# A search for a target band gap of MgCN2 (R-3m) by adjusting the share of Mg replaced by Zn

The question here is which share of Mg replaced by Zn brings the band gap of MgCN2 (R-3m) to 1.9 eV within 0.1 eV. It is answered with LDA calculations in SIESTA. The choice is limited to 0, 33.3, 66.7 and 100 %, because runs were possible only at these settings.

Starting at 0 % gives a value of 3.4 eV. With the first run at the limit of the range and its value too high, only the settings on the far side were left to try. 66.7 % came next and gave 2.2 eV. The last step went the right way but not far enough, so the next run is at 100 %, further on. It gives 1.9 eV. This is within the tolerance, so the search ended after three runs.

All of these runs are collected in the following table in the order they were carried out.

| share replaced (%) | band gap (eV) |
|---|---|
| 0 | 3.4 |
| 66.7 | 2.2 |
| 100 | 1.9 |